### A search of crystals of space group I4/mmm that contain nitrogen for a chosen density

Calculations with PBEsol in VASP are used, one candidate at a time, to find which of 10 crystals of space group I4/mmm that contain nitrogen reaches a density of 6.7 g/cm³, allowing 0.3 g/cm³.

For each candidate, the table gives the mean atomic mass, which is known in advance.

| candidate | mean atomic mass (u) |
|---|---|
| Lu2InN3 | 84.5 |
| Nb3CN2 | 53.1 |
| SrN2 | 38.5 |
| Mg2ZnN2 | 28.4 |
| Zr4HfC2N3 | 60.9 |
| TiW2N3 | 76.3 |
| Zr4TiC2N3 | 47.9 |
| ZrNb2N3 | 53.2 |
| Sc3InN4 | 38.2 |
| RbN2 | 37.8 |

Earlier results for crystals of space group I4/mmm that contain nitrogen show that those with a higher mean atomic mass mostly have a higher density, and this guides the choice of candidates.

1. The search opens with RbN2, for which the result is 3.0 g/cm³.
2. That is too low, so a crystal with a higher mean atomic mass is chosen next: Zr4HfC2N3, whose mean atomic mass is 60.9 u. It gives 8.4 g/cm³.
3. Following a straight line through the last two results, the target should lie at a mean atomic mass of about 53.6 u. The nearest candidate still available is ZrNb2N3, with 53.2 u, and it gives 8.1 g/cm³.
4. That is too high, so a crystal with a lower mean atomic mass is chosen next: SrN2, whose mean atomic mass is 38.5 u. It gives 4.3 g/cm³.
5. A linear estimate through the previous two points places the target at a mean atomic mass near 47.8 u. Of the untried candidates, Zr4TiC2N3 with 47.9 u lies closest and comes out at 6.8 g/cm³.

The result lies within the allowed deviation from the target, and this crystal ends the search.